# Selection by density of states near the Fermi level within a set of crystals that contain ruthenium

Among 9 crystals that contain ruthenium, the crystal with a density of states near the Fermi level of 0.24 states/eV per atom, within 0.04 states/eV per atom, was searched for by calculating candidates individually with LAK in VASP. Prior to these calculations, all structures were relaxed with PBEsol.

For each candidate the mean atomic mass is already available, and the values are listed below.

```
candidate    structure  mean atomic mass (u)
Ru3Mo3SiGe2        P-6                  84.9
RuSi              R-3m                  64.6
BaAl2RuO6          R32                  38.8
Ba2TiRuO6       P4/mmm                  52.0
NiRu3             Pmmm                  90.5
Hf3Ru3BiAs2         P3                 133.1
IrRu              Cmmm                 146.6
Al2NiRu         P4/mmm                  53.4
NiRhRu2           Pmmm                  90.9
```

The selection relied on a trend seen in earlier results for crystals that contain ruthenium, in which a higher mean atomic mass usually accompanies a higher density of states near the Fermi level.

The first candidate, BaAl2RuO6, gave a density of states near the Fermi level of 0.09 states/eV per atom.

To raise the value, a candidate with a higher mean atomic mass was selected. Ba2TiRuO6, with 52.0 u, gave 0.13 states/eV per atom.

Linear estimation from the two most recent results points to a mean atomic mass of about 88.3 u. Among the remaining crystals, NiRu3, with 90.5 u, is closest and gave 1.13 states/eV per atom.

Joining the last two results by a straight line gives a mean atomic mass of approximately 56.2 u for the target. The candidate nearest to this, Al2NiRu (53.4 u), returned 0.33 states/eV per atom.

The search was therefore concluded without a match. The results, taken together with the guiding rule, place the mean atomic mass of the sought crystal between 52.0 u and 53.4 u, whereas no remaining candidate lies in that interval. Of the crystals examined, Al2NiRu came nearest, with 0.33 states/eV per atom.